### Search over biaxial strain in the (0001) plane for a chosen volume per atom of Li3N (P6/mmm)

For Li3N (P6/mmm), the biaxial strain in the (0001) plane that gives a volume per atom of 10.800 Å³, within 0.040 Å³, is sought with r2SCAN+D4 calculations in the unnamed code. Available settings for runs: -2, -1, 0, +1 and +2 %, and none in between.

Run one: -1 %, with 10.588 Å³. Because stretching a crystal usually gives it more volume, a value that is too low points to 0 %. That setting gives 10.792 Å³. The result lies within tolerance, and the search is complete after two runs.